Question: which strain along [001] under uniaxial stress gives TiO2 (P4_2/mnm) a uniaxial stress of -3.51 GPa, to within 0.70 GPa? Runs with SIESTA at the PBE level settle it. The possible settings are -2, -1, +1 and +2 %, and no others.

First result: 6.76 GPa, at +2 %.

The value so far is too high. Since more stretching needs more tensile stress, the next setting is +1 %, which gives 3.47 GPa.

A linear estimate from the last two runs puts the target at about -1.1 %, so we run the closest setting, -1 %, and get -3.74 GPa.

The result is within tolerance, which ends the search after three runs.